Calculations with VASP 6.6.1 at the PBEsol level are employed to determine the share of In replaced by Al at which the longitudinal speed of sound of InP (zinc blende) equals 6.69 km/s within 0.20 km/s. It should be kept in mind that the available settings are limited to 0, 25, 50, 75 and 100 %.

The first run, at 50 %, gives 5.86 km/s. The first value undershoots, and to learn which way to proceed a run at 100 % is added, which gives 7.94 km/s.

The last two results, joined by a straight line, point to a setting of about 70 %. The nearest one, 75 %, gives 6.67 km/s. This value is within the tolerance of the target, so no further runs were needed, and the search was complete after three runs.